At which biaxial strain in the (001) plane does the volume per atom of LaH2 (fluorite) reach 15.53 Å³, within 0.02 Å³? Calculations with PBE in SIESTA 5.4.2 answer this. Calculations are available only at the following settings: 0, +1, +2 and +3 %.

At 0 %, the first calculation gives 15.13 Å³. The value so far is too low. Since stretching a crystal usually gives it more volume, the next setting should lie on the side this indicates, so we try +2 %. It gives 15.40 Å³. A linear estimate from the last two runs puts the target at about +3.0 %. The nearest setting we can use is +3 %, and it gives 15.53 Å³. With this, the target of 15.53 Å³ is met within the tolerance, and the search is complete.